Which of these 8 crystals that contain strontium has a Young's modulus of 107 GPa, within 9 GPa? To answer that, the candidates were calculated one at a time with MACE-MPA-0 in MACE 0.3.16. We already have the formation energy of each candidate from previous calculations. They are:

```
candidate   structure  formation energy (eV/atom)
SrCuSO           Cmcm                      -1.413
SrCaBrCl3         R3m                      -2.450
Sr2ZnPd2         C2/c                      -0.610
SrCaSb4O12      P-31m                      -2.098
SrNbAl2O6      P4/mmm                      -2.655
Sr2TiO4        I4/mmm                      -3.191
BaSr2Ge3O9     P4/mmm                      -2.299
SrZn2SbAs        P3m1                      -0.556
```

The choice is guided by earlier results for crystals that contain strontium: in those, a higher formation energy mostly came with a lower Young's modulus. I started with SrZn2SbAs, which gives 49 GPa. Too low, so the next choice is a crystal whose formation energy is lower. That is SrCuSO, at -1.413 eV/atom, and it comes out at 72 GPa. Drawing a straight line through the last two points, the target should lie near a formation energy of -2.717 eV/atom. The closest remaining candidate is SrNbAl2O6 at -2.655 eV/atom, which gives 304 GPa. Too high, so the next choice is a crystal whose formation energy is higher. That is SrCaSb4O12, at -2.098 eV/atom, and it comes out at 127 GPa. So the search ends here with no hit. It is worth seeing how that conclusion is reached. The results and the guiding rule together say the wanted crystal should have a formation energy between -2.098 eV/atom and -1.413 eV/atom, and when I checked the candidates we had not run yet, none of them fell between those values. The closest result was SrCaSb4O12's, at 127 GPa.